We look for the pressure that brings the minimum direct gap of Se2C (rutile) to 1.41 eV within 0.04 eV, calculating with optB88-vdW in VASP 6.6.1. Calculations are available only at the following settings: 0, 1.5, 3, 4.5 and 6 GPa.

Run 1 is made at 1.5 GPa. It gives 1.71 eV. The result exceeds the target. With only one run the direction is unclear, so 3 GPa is tried as a second point and gives 1.54 eV. A linear estimate from the last two points puts the target near 4.1 GPa, so the run is made at 4.5 GPa, the closest setting available, and gives 1.41 eV. The deviation from the target is now within the tolerance. The search therefore ends after three runs.